Among 10 crystals of space group P2_1/m, one with a formation energy of -2.3045 eV/atom is sought, within 0.1000 eV/atom. The formation energy comes from LDA runs in SIESTA, one candidate after the other.

The table lists the mean nearest-neighbour distance of each candidate, taken from earlier calculations.

```
candidate	mean nearest-neighbour distance (Å)
CdSnO2	2.1246
GeSeS	2.4641
WSnS4	2.4720
PbSeO3	1.9117
TaVO5	1.8029
TiSeS	2.4304
SnSeS	2.6349
Ti2CoCu	2.4002
TiSnSe4	2.5869
RbY2AgF8	2.2482
```

Earlier results for crystals of space group P2_1/m show that those with a larger mean nearest-neighbour distance mostly have a higher formation energy. This guides the choice of candidate. The search starts with GeSeS, which gives -0.3242 eV/atom. The result exceeds the target, so a crystal with a smaller mean nearest-neighbour distance follows. PbSeO3, with 1.9117 Å, gives -1.0837 eV/atom. Since the value is too high, TaVO5 is tried next for its smaller mean nearest-neighbour distance of 1.8029 Å. It gives -2.9277 eV/atom. The search stops here. Judging by the results and the rule that guided the search, a crystal with -2.3045 eV/atom should have a mean nearest-neighbour distance from 1.8029 Å to 1.9117 Å. No candidate still untried has a mean nearest-neighbour distance in that window. The closest was TaVO5, with -2.9277 eV/atom.